Which of 10 crystals of two elements has a band gap of 3.14 eV, to within 0.10 eV? To answer this, the band gap is calculated candidate by candidate with RPBE, using the unnamed plane-wave code.

To guide the search, we use the mean atomic mass, which is known for each candidate and is shown below.

| candidate | mean atomic mass (u) |
|---|---|
| CdSe (zinc blende) | 95.7 |
| Sb2Te3 (tetradymite) | 125.3 |
| Na2O (antifluorite) | 20.7 |
| SiF4 (I-43m) | 20.8 |
| Li2S (antifluorite) | 15.3 |
| AlFe (CsCl type) | 41.4 |
| Ag2O (Pn-3m) | 77.2 |
| Rb2S (antifluorite) | 67.7 |
| GaSb (zinc blende) | 95.7 |
| Li2Se (antifluorite) | 31.0 |

Earlier results for crystals of two elements show that those with a higher mean atomic mass mostly have a smaller band gap, and this guides the choice of the next candidate.

The first candidate is SiF4, for which the band gap comes out as 7.76 eV.

To bring the value down toward the target, a crystal with a higher mean atomic mass is chosen next: CdSe, at 95.7 u, which gives 0.58 eV.

From the last two results on a straight line, the target lies at about 69.0 u in mean atomic mass. The run on Rb2S (67.7 u) gives 2.38 eV.

This is too low, so the next candidate should have a lower mean atomic mass. We choose AlFe, whose mean atomic mass is 41.4 u, and obtain 0.00 eV.

The calculation for AlFe does not follow the rule of thumb and leaves the value further from the target. The mean atomic mass is therefore not the sole factor, and the search continues. Because the last result is too low, we move to Li2Se, whose mean atomic mass of 31.0 u is lower. The calculation yields 3.16 eV.

Since the value falls inside the tolerance, the search ends here with this crystal as the one sought.